Target minimum direct gap: a search through crystals that contain antimony

Goal: among 8 crystals that contain antimony, a crystal with a minimum direct gap of 2.84 eV (within 0.10 eV). Each candidate was run singly with r2SCAN in the unnamed code. The calculations started from structures already relaxed with PBE+D3(BJ). Candidates, with their mean atomic mass already known:

```
candidate  structure  mean atomic mass (u)
Sb2TeSeS        P2/m                 96.43
BiSbTe2Se        R3m                132.98
Sb2Br3Cl3         Pm                 73.70
Bi3SbTe6          Cm                151.43
TaSbCl8         P2/m                 58.63
TaSbBr8         P2/m                 94.19
Sb4Te3Se3         Pm                110.68
TaSbF8          P2/m                 45.47
```

Among crystals that contain antimony, a higher mean atomic mass had mostly gone with a smaller minimum direct gap in earlier results. The search was steered by this.

The search began with TaSbBr8. Result: 0.52 eV. Below target, so the search went to TaSbF8, whose mean atomic mass of 45.47 u is lower. Result: 2.88 eV. Its result lay within the tolerance, so this was the crystal looked for. The search ended after two runs.